At which biaxial strain in the (010) plane does the volume per atom of Te2H3C4NO (P-1) reach 14.71 Å³, within 0.04 Å³? Calculations with r2SCAN+D3(BJ) in the unnamed plane-wave code answer this. Calculations are available only at the following settings: -2, -1, 0, +1 and +2 %.

We start at +2 % and obtain 14.98 Å³. The value so far is too high. Since stretching a crystal usually gives it more volume, the next run moves to 0 %, which gives 14.60 Å³.

Drawing a straight line through the last two results puts the target near +0.6 %. At the nearest setting, +1 %, the result is 14.79 Å³. Neither 0 % nor +1 % gives a result within the tolerance, although the target of 14.71 Å³ falls between them and no setting lies in between. Of the two, +1 % comes closer, with 14.79 Å³. A straight line through both results meets the target at roughly +0.6 %.